The question here is which of 12 crystals that contain lanthanum has a formation energy of -1.2275 eV/atom, within 0.1000 eV/atom. I calculated the formation energy for one candidate at a time with MACE-MPA-0 in MACE 0.3.16. The mean nearest-neighbour distance of each candidate is known from earlier calculations and is listed in the following table.

```
candidate            mean nearest-neighbour distance (Å)
Ba2LaTaO6 (C2/m)                                   2.203
BaLa2ZrO6 (P2_1/c)                                 2.231
La2TaPO8 (Cm)                                      1.919
La4Sn3 (I-43d)                                     3.269
La3Ge2N3O4 (Immm)                                  2.148
La4HfTi3O14 (R-3m)                                 2.086
NaLaTi2Se6 (P4/mmm)                                2.689
La2ScTiO6 (P4/mmm)                                 2.150
La4Zr3O12 (R-3)                                    2.169
La4MnFe3Si4 (P-4m2)                                2.574
LaTlTe2 (R-3m)                                     3.325
La2AlGaO6 (R-3)                                    2.035
```

The choice was guided by earlier results for crystals that contain lanthanum, in which a larger mean nearest-neighbour distance mostly came with a higher formation energy.

I began with BaLa2ZrO6, which gave -3.2959 eV/atom.

To bring the value up, I chose La4Sn3, whose mean nearest-neighbour distance is larger at 3.269 Å. Its result was -0.7904 eV/atom.

To bring the value down, I chose NaLaTi2Se6, whose mean nearest-neighbour distance is smaller at 2.689 Å. Its result was -1.1761 eV/atom.

This crystal is the one that was sought, and the search ended after three runs.